**Setting the volume per atom of ZrTiN2 (P4/mmm) by pressure**

This section determines the pressure at which ZrTiN2 (P4/mmm) has a volume per atom of 10.403 Å³, within 0.010 Å³, using PBEsol in Quantum ESPRESSO. Calculations can only be run at 0, 2, 4 and 8 GPa.

At 0 GPa, the first run gives 10.688 Å³. It is known that pressure lowers the volume per atom. As the current value is too high, the next setting is 4 GPa, and it gives 10.538 Å³.

According to a straight line through the last two runs, about 7.6 GPa should meet the target. The run at 8 GPa, the closest setting, gives 10.399 Å³. This lies within the tolerance, and the search ends here.

Below, the runs appear in the sequence in which they were carried out.

| pressure (GPa) | volume per atom (Å³) |
|---|---|
| 0 | 10.688 |
| 4 | 10.538 |
| 8 | 10.399 |